Tuning the density of ZrWO5 (Pm) through the biaxial strain in the (001) plane

This search targets a density of 6.243 g/cm³ (within 0.010 g/cm³) for ZrWO5 (Pm) by varying the biaxial strain in the (001) plane. All runs use r2SCAN in VASP. Calculations were feasible at -1, 0, +1 and +2 % and at no other setting.

My first run, at 0 %, gives 6.152 g/cm³.
At this point my result was too low. It is known that stretching a crystal usually lowers its density, so the next setting I chose was -1 %, and it yielded 6.248 g/cm³.
This is close enough to 6.243 g/cm³ to meet the tolerance, and I stopped there.